**Tuning the mean nearest-neighbour distance of SrCoO3 (cubic perovskite) by biaxial strain in the (001) plane**

Aim of this experiment: find the biaxial strain in the (001) plane that brings the mean nearest-neighbour distance of SrCoO3 (cubic perovskite) to 2.0677 Å (tolerance 0.0010 Å). Method: PBE, as implemented in VASP. In this protocol, the allowed settings are fixed to -2.4, -1.6, -0.8 and 0 %. Intermediate settings cannot be run.

The first run, at 0 %, gives 2.0764 Å. Known from physics: stretching a crystal usually moves its atoms apart. With the current value too high, the search moves to -1.6 % and obtains 2.0579 Å. A straight line through the last two runs reaches the target at about -0.75 %. The nearest available setting is -0.8 %, which gives 2.0671 Å. With this, the target of 2.0677 Å is met within the tolerance, and the search stops.